# Required biaxial strain in the (0001) plane for a given band gap of Sc2Te2Se (R-3m)

The question is at which biaxial strain in the (0001) plane the band gap of Sc2Te2Se (R-3m) reaches 0.968 eV, within 0.007 eV. I answer it with HSE06 calculations in VASP. All structures used here had already been relaxed with r2SCAN+rVV10. Runs are available only at 0, +0.8, +1.6 and +2.4 %.

Starting point: 0 %, with a result of 0.842 eV. I began at one end of the available settings. The value was too low, so the only settings left to try were on one side, and I continued with +1.6 %. It gave 0.990 eV. The target lies between the results at 0 % and +1.6 %, so I ran +0.8 % next. It gives 0.953 eV. The search ends without a match. Between the neighbouring settings +0.8 % and +1.6 % the result crosses 0.968 eV, but neither run is within tolerance. I record +0.8 % as the closest, with 0.953 eV, and estimate by straight-line interpolation that 0.968 eV would be reached at about +1.12 %.